**CaO (rock salt): adjusting shear strain between [110] and [001] to obtain a required minimum direct gap**

At which shear strain between [110] and [001] does the minimum direct gap of CaO (rock salt) reach 3.89 eV, within 0.01 eV? This is determined here through PBEsol calculations in ABINIT 10.8.3. Results can be obtained at 0, +1.8, +3.6 and +5.4 %. Intermediate or additional settings are not available.

The search begins at 0 %, which gives 3.92 eV. An extreme setting was used for the first run, and the resulting value exceeded the target. The remaining settings all lie on one side of it. Of these, +3.6 % came next and gave 3.85 eV. On a linear estimate from the last two runs, about +1.5 % is required. The run at +1.8 %, closest to this, gives 3.89 eV. With this result inside the tolerance, the search stops.